## Matching a set minimum direct gap within crystals of space group P-3m1

The search covers 13 crystals of space group P-3m1 and seeks a minimum direct gap of 4.4 eV, within 0.1 eV, using GLLB-SC in GPAW for one candidate after another. Before these calculations, a relaxation with PBE fixed the crystal structures. For every candidate, the mean atomic mass is already known and appears in the table.

```
candidate   mean atomic mass (u)
AlGa3Cu4O8                 38.65
CsAg3O2                    81.42
BaMg2P2                    49.58
Na3TaNb2O9                 38.65
Ca2NCl                     32.40
AlGaCu2O4                  35.97
Cd2PbSe2S                 103.67
MgCd2O3                    49.52
BaMg2As2                   67.16
Li2HfN2                    44.08
YScAl2O6                   28.38
BaCd2P2                    84.82
CaCd2As2                   82.95
```

In earlier results for crystals of space group P-3m1, the minimum direct gap is mostly smaller when the mean atomic mass is higher. The candidates are chosen with this in mind. YScAl2O6 comes first and gives 7.3 eV. That is too high, so the next candidate has a higher mean atomic mass: CsAg3O2, with a mean atomic mass of 81.42 u. It gives 2.9 eV. A straight line through the last two results reaches the target at a mean atomic mass near 63.34 u. Nearest among those left is BaMg2As2 (67.16 u), with a result of 2.8 eV. BaMg2As2 moves the result away from the target, which shows that the mean atomic mass alone does not decide the outcome. Since the value lies below the target, the search picks Li2HfN2, whose mean atomic mass of 44.08 u is lower. It gives 4.3 eV. The search ends here, after four runs, with this crystal as the answer.